The goal is the thickness of a film with (110) faces at which CdSe (zinc blende) has a minimum direct gap of 1.29 eV, to within 0.04 eV. Runs use LDA in PySCF 2.15.1. Structure relaxation was done earlier, with PBEsol. Runs are restricted to 4.3, 6.5, 8.6 and 10.8 Å, and no other settings can be requested.

The search begins at 4.3 Å, with a result of 1.91 eV.
8.6 Å is tried next and gives 1.31 eV. It was the only direction left, because the first run used an extreme setting and its value was too high.
This matches the target of 1.29 eV within tolerance. The search stops after two runs.